Using UPET 0.3.1 with PET-MAD-S 1.6, we looked for the strain along [110] under uniaxial stress at which W7Mo (P-4m2) attains a density of 17.64 g/cm³, accepting results within 0.01 g/cm³. Runs are available at -2, -1, 0, +1 and +2 % and at no other settings.

At +1 %, the starting point, the result is 17.72 g/cm³. The value so far is too high. Since stretching a crystal usually lowers its density, the next run moved to +2 %, which gave 17.65 g/cm³. This meets the target of 17.64 g/cm³ within the tolerance, which concludes the search.